**Exercise: setting the volume per atom of Ni2Ge (P6_3/mmc) by changing the pressure**

The goal is to find the pressure that brings the volume per atom of Ni2Ge (P6_3/mmc) to 11.527 Å³, with a tolerance of 0.010 Å³. Each run is a PBEsol calculation in SIESTA. In this exercise, calculations are limited to 0, 1.5, 3, 4.5 and 6 GPa.

We start at 6 GPa and get 11.235 Å³. The current value is too low. We know that pressure lowers the volume per atom. That points to 3 GPa as the next setting, and it gives 11.372 Å³.

A linear estimate based on the last two runs points to about −0.4 GPa. We take the nearest available setting, 0 GPa, which gives 11.525 Å³. This is within the tolerance, so the search ends here.